The aim is to find the strain along [111] under uniaxial stress at which the volume per atom of BaSnO3 (cubic perovskite) reaches 14.10 Å³, within 0.01 Å³. Calculations with PBEsol in VASP 6.6.1 are used to answer this. The choice is limited to -1, -0.5, 0, +0.5 and +1 %, because runs were possible only at these settings.

The first run, at 0 %, gives 14.14 Å³. Up to this point the value was too high. It is known that stretching a crystal usually gives it more volume, so the search moved to -1 % and obtained 14.07 Å³. A linear estimate based on the last two runs points to about -0.57 %. We therefore run at -0.5 %, the closest available setting, and obtain 14.10 Å³. This meets the target within the tolerance, which ended the search.